Screening sheets that contain oxygen by electron affinity

We look for an electron affinity of 3.991 eV, within 0.060 eV, among 8 sheets that contain oxygen. One crystal is calculated at a time. The method is LDA, and the program is GPAW 26.7.0. The structures used here come from an earlier relaxation with r2SCAN+rVV10.

Earlier calculations give the band gap for every candidate. They are listed here.

```
candidate          form  band gap (eV)
PbO        single layer           2.64
GeO            2 layers           1.23
CdH2O2         3 layers           1.76
B2O3       single layer           5.15
MoO3           2 layers           1.77
SnO        single layer           2.52
HfSnO3         2 layers           2.45
SnPHO3         2 layers           3.58
```

Among sheets that contain oxygen, a larger band gap usually goes with a smaller electron affinity. The search uses this to pick the next candidate. For CdH2O2, the first candidate, the electron affinity is 2.676 eV. This is too low. So a crystal with a smaller band gap is next: GeO, with 1.23 eV. It gives 4.004 eV. This crystal meets the target. No further candidates were checked.